Among 8 films with (010) faces that contain sulfur, we seek a crystal whose electron affinity equals 3.004 eV to within 0.050 eV. Candidates are calculated one after the other with HSE06, using VASP 6.6.1. The structures used here are those obtained earlier by relaxation with PBE. For each candidate, the table below gives the band gap obtained in previous calculations.

```
candidate,crystal structure,film,band gap (eV)
Ge3TeSeS(010),Cm,8.0 Å,1.437
Na2S(010),Pnma,8.6 Å,2.765
CuSbS2(010),Pnma,9.6 Å,1.475
SnS(010),Pnma,8.0 Å,1.613
SnPbTeS(010),Cm,8.8 Å,1.467
Pb5TeS4(010),C2/m,4.3 Å,2.235
Ge5Te3SeS(010),Cm,6.2 Å,1.121
HfPbS3(010),Pnma,7.6 Å,2.724
```

Earlier results for films with (010) faces that contain sulfur show that those with a larger band gap mostly have a smaller electron affinity. This guides the choice of the next candidate.

Starting with CuSbS2(010), one obtains 4.259 eV. The value lies above the target. Choosing a larger band gap, the next candidate is Pb5TeS4(010) at 2.235 eV, giving 2.978 eV. This crystal is therefore the one sought, and the search ends.